### Solution: choosing the biaxial strain in the (010) plane that gives Ca2TiPtO6 (C2/m) its wanted strain normal to the plane

For Ca2TiPtO6 (C2/m), find the biaxial strain in the (010) plane at which the strain normal to the plane comes to 0.41 % within 0.06 %. Each run is a calculation with MACE-MPA-0+D3(BJ) in MACE. Only the following settings are available: -1, -0.5, +0.5 and +1 %.

Starting at -1 %, the result is 0.57 %.

Here the value is too high. It is known that a crystal that is stretched in a plane usually gets thinner across it, so -0.5 % is chosen next. The run gives 0.28 %.

The target of 0.41 % lies between the results for -1 % and -0.5 %, which are neighbouring settings, but neither result is within the tolerance. The closest is -0.5 %, with 0.28 %. A straight line between the two results reaches the target at about -0.72 %.